Biaxial strain in the (110) plane as a control on the volume per atom of CoNiPd2 (P4/mmm)

This search targets a volume per atom of 12.988 Å³, within 0.030 Å³, for CoNiPd2 (P4/mmm). The variable is the biaxial strain in the (110) plane, and EAM calculations in LAMMPS supply each value. Only the settings -1.5, 0, +1.5 and +3 % enter the calculations, so the answer must come from among them.

Starting at 0 %, we find 13.152 Å³. The search now has a value that is too high. Because stretching a crystal usually gives it more volume, it turns to −1.5 %, and this run produces 12.969 Å³.

This is within the tolerance of the target value, so the search ends. Interpolation between the runs puts exactly 12.988 Å³ at about −1.34 %.